Cu2HgSiS4 (I-42m): which pressure gives a lattice parameter a of 5.3701 Å, to within 0.0060 Å? Calculations with r2SCAN in VASP should answer this. Calculations are limited to the settings 0, 2, 4, 6 and 8 GPa.

Starting at 0 GPa gives 5.4695 Å. The result is too high, and pressure usually shortens the lattice parameters. Moved to 2 GPa accordingly, which gives 5.4316 Å. A straight line through the last two runs reaches the target at about 5.2 GPa. Nearest available setting is 6 GPa, which gives 5.3709 Å. Inside the tolerance, so search finished. Total: three runs.